We search for the biaxial strain in the (0001) plane that sets the effective hole mass of WSe2 (P6_3/mmc) to 0.920 mₑ within 0.006 mₑ. Each run uses LDA in the unnamed plane-wave code. Calculations are available only at -1, -0.5, 0, +0.5 and +1 %.

The first run, at +1 %, gives 0.792 mₑ. The first run used a setting at one end of the range and gave a value that is too low. Only settings on one side remain. The next run therefore uses +0.5 %, which gives 0.819 mₑ. We draw a straight line through the last two results. It reaches the target at about −1.37 %. At −1 %, the nearest option, we obtain 0.917 mₑ. It matches 0.920 mₑ within the tolerance. The search ends after three runs.